**Pt (fcc): the share of Pt replaced by Ir required for a specified volume per atom**

To locate the share of Pt replaced by Ir giving a volume per atom of 14.777 Å³ (within 0.050 Å³) for Pt (fcc), a series of PBEsol calculations was run in VASP 6.6.1. The grid of settings comprised 0, 25, 50, 75 and 100 % only.

The initial setting was 0 %, giving 15.018 Å³. Since the result from the extreme setting used first was too high, all remaining candidates lay on one side of it. The run with 25 % followed and yielded 14.777 Å³. This lay close enough to the target of 14.777 Å³, and the search stopped after two runs.